Adjustment of share of S replaced by Te to reach the required mean nearest-neighbour distance of GaS (single layer)

Target: a mean nearest-neighbour distance of 2.548 Å for GaS (single layer), tolerance 0.010 Å. Variable: share of S replaced by Te. Calculations: r2SCAN in GPAW 26.7.0. The accessible settings are limited to 0, 25, 50, 75 and 100 %.

The first run, at 50 %, gives 2.431 Å.

The result is below the target. A second run at 25 % is needed to see which way to go, and it gives 2.388 Å.

Wrong direction. Next: 100 %, on the opposite side. Result: 2.552 Å.

This is within tolerance of the target, and the search ends.

The runs are summarized below in the sequence in which they were carried out.

<table>
<tr><th>share replaced (%)</th><th>mean nearest-neighbour distance (Å)</th></tr>
<tr><td>50</td><td>2.431</td></tr>
<tr><td>25</td><td>2.388</td></tr>
<tr><td>100</td><td>2.552</td></tr>
</table>